Identifying which of the crystals that contain iodine meets a set elastic constant C11

Among 15 crystals that contain iodine, a crystal with an elastic constant C11 of 15.1 GPa, within 2.0 GPa, was sought. Candidates were calculated one after another using PET-OMat-S in UPET.

Earlier calculations had already given formation energy for every candidate. These values are listed below.

| candidate | structure | formation energy (eV/atom) |
|---|---|---|
| K2InAuI6 | P4/mmm | -0.843 |
| MnNiPI | P3m1 | -0.115 |
| CuAuI2 | P3m1 | -0.133 |
| CoNiPI | P3m1 | 0.008 |
| BaNa2IN | P4/mmm | -0.584 |
| Cs2InAuI6 | P4/mmm | -0.931 |
| Rb2InAuI6 | P4/mmm | -0.879 |
| Cs2CdSnI6 | P4/m | -1.080 |
| CsPbI3 | cubic perovskite | -1.137 |
| Mn2PI | P-6m2 | -0.066 |
| K4SrSe2I2 | P4/mmm | -1.319 |
| NaLaSbI | P4/mmm | -1.162 |
| Na2CaIN | P4/mmm | -0.652 |
| Ba2PI | R-3m | -1.496 |
| Rb2WI6 | Fm-3m | -0.828 |

In earlier results for crystals that contain iodine, a higher elastic constant C11 was mostly found where the formation energy was higher. This trend guided the search.

Starting with BaNa2IN, the result was 45.3 GPa.

To bring the value down toward the target, K4SrSe2I2 was taken next for its lower formation energy of -1.319 eV/atom. The result was 14.4 GPa.

With a result within the tolerance around the target of 15.1 GPa, this crystal was taken as the match after two runs.